This search looked for a crystal among 12 crystals of space group C2/m with an effective electron mass of 0.80 mₑ, within 0.05 mₑ. The effective electron mass was computed one candidate at a time, with r2SCAN+rVV10 in VASP.

For each candidate, the band gap was known from earlier calculations. The values were as follows.

| candidate | band gap (eV) |
|---|---|
| AlB2N3 | 3.416 |
| Pb2OF2 | 3.113 |
| GeSnO3 | 0.769 |
| PdGeO3 | 0.837 |
| Bi4Sb2Te8S | 0.408 |
| GeBiSbTe4 | 0.528 |
| Sn2OF2 | 2.562 |
| PdAs6H12O4 | 1.207 |
| PtSnS4 | 1.005 |
| B2PN | 0.848 |
| CoBiS3 | 0.475 |
| GaB2N3 | 2.648 |

Since earlier results for crystals of space group C2/m mostly paired a larger band gap with a larger effective electron mass, this was used to decide which candidate to try. The search began with Bi4Sb2Te8S. Its effective electron mass came out as 0.12 mₑ. This was too low, so a crystal with a larger band gap was chosen next: Sn2OF2, whose band gap was 2.562 eV. It gave 0.78 mₑ. This identified the crystal that had been sought, so no more candidates were checked.